Calculations with PBE, performed in VASP 6.6.1, are used to determine the pressure at which InAgSi2O6 (I-42m) attains a mean nearest-neighbour distance of 1.913 Å, within 0.001 Å. No settings other than 0, 4, 8 and 12 GPa are accessible to calculation.

The search begins at 0 GPa, where the result is 1.931 Å. At this stage the result was too high. It is known that pressure usually brings the atoms closer together. Accordingly, the search moved to 4 GPa, where the calculated value was 1.922 Å. Drawing a straight line through the two latest results gives about 8.0 GPa for the target. The run is made at 8 GPa, the nearest available setting, and yields 1.913 Å. This result lies within the tolerance, and the search ended.